The search covers 14 crystals that contain rubidium. The goal is a formation energy within 0.07 eV/atom of −1.73 eV/atom, computed with LDA in VASP 6.6.1 for one candidate after another. Earlier calculations give the volume per atom of each candidate:

```json
[
  {"candidate": "RbW2O6", "structure": "Fd-3m", "volume per atom (Å³)": 15.0},
  {"candidate": "RbKW2O6", "structure": "Fm-3m", "volume per atom (Å³)": 12.0},
  {"candidate": "Rb2KNb3O9", "structure": "P3m1", "volume per atom (Å³)": 12.8},
  {"candidate": "CsRbGa2BrCl5", "structure": "Imm2", "volume per atom (Å³)": 26.5},
  {"candidate": "Rb3ICl2", "structure": "P-6m2", "volume per atom (Å³)": 36.2},
  {"candidate": "RbMg2AsSe", "structure": "I-4m2", "volume per atom (Å³)": 30.7},
  {"candidate": "RbKIBr", "structure": "R3m", "volume per atom (Å³)": 38.4},
  {"candidate": "Rb4CaCd3Cl12", "structure": "Im-3m", "volume per atom (Å³)": 26.9},
  {"candidate": "Rb5SeCl3", "structure": "P-62m", "volume per atom (Å³)": 46.6},
  {"candidate": "RbSrLi2Se4", "structure": "I4mm", "volume per atom (Å³)": 22.9},
  {"candidate": "CsRbIn2Br3F3", "structure": "R3m", "volume per atom (Å³)": 25.6},
  {"candidate": "RbCuF3", "structure": "cubic perovskite", "volume per atom (Å³)": 12.6},
  {"candidate": "Rb2TaNbO6", "structure": "P4/mmm", "volume per atom (Å³)": 12.8},
  {"candidate": "Rb2Sn2O3", "structure": "R-3m", "volume per atom (Å³)": 21.6}
]
```

Earlier results for crystals that contain rubidium show that those with a larger volume per atom mostly have a higher formation energy. This guides the choice.

The first calculation, for RbMg2AsSe, gives a formation energy of −0.74 eV/atom. The value is too high. Moving to a smaller volume per atom, we take Rb2KNb3O9, whose volume per atom is 12.8 Å³, and obtain −2.91 eV/atom. By a linear estimate, the target corresponds to a volume per atom of about 22.5 Å³. The next candidate is RbSrLi2Se4, nearest at 22.9 Å³, which gives −1.25 eV/atom. The last two results, joined by a straight line, point to a volume per atom of roughly 20.0 Å³. Among those left, Rb2Sn2O3 is closest at 21.6 Å³, and its result is −1.69 eV/atom. With this result, the crystal fits the target of −1.73 eV/atom, and no further candidates are needed. The search took four runs.